Using GPAW at the PBEsol level, we search for the biaxial strain in the (001) plane at which ZnAl2O4 (spinel) attains a minimum direct gap of 4.07 eV, to within 0.02 eV. The settings considered here are limited to -2.4, -1.2, 0, +1.2 and +2.4 %.

Starting at 0 %, we obtain 3.93 eV. The value is too low. Since one run alone does not show which way to proceed, a further run is made at −2.4 %, which yields 4.07 eV. This value meets the target within the tolerance, and no further calculations are required.